A longitudinal speed of sound of 8.3 km/s, to within 0.2 km/s, is the aim of a search among 10 crystals of space group Immm. Candidates are calculated one at a time with PET-OMat-S in UPET 0.3.1.

Values of the volume per atom, obtained in earlier calculations, are given for each candidate in the following table.

| candidate | volume per atom (Å³) |
|---|---|
| Hf3CN2 | 12.0 |
| Ti3CN2 | 9.8 |
| Zr2VC3 | 11.7 |
| Al3CoPtRh | 13.3 |
| Mg6SiGe2 | 21.8 |
| K5NaMnCl8 | 31.5 |
| W2MoSi6 | 13.6 |
| NiAg2 | 15.3 |
| Zr3CN2 | 12.4 |
| Hf3VO8 | 12.1 |

It is known from earlier results for crystals of space group Immm that the longitudinal speed of sound is mostly lower when the volume per atom is larger. The search is directed accordingly.

Hf3VO8 is calculated first and yields 6.4 km/s. As the value is too low, Ti3CN2 is calculated next, its volume per atom being smaller at 9.8 Å³. The result is 9.8 km/s. Linear estimation from the last two results gives a volume per atom of about 10.8 Å³. The nearest remaining candidate, Zr2VC3 (11.7 Å³), is calculated and gives 8.2 km/s. This crystal matches the target of 8.3 km/s, and the search is stopped.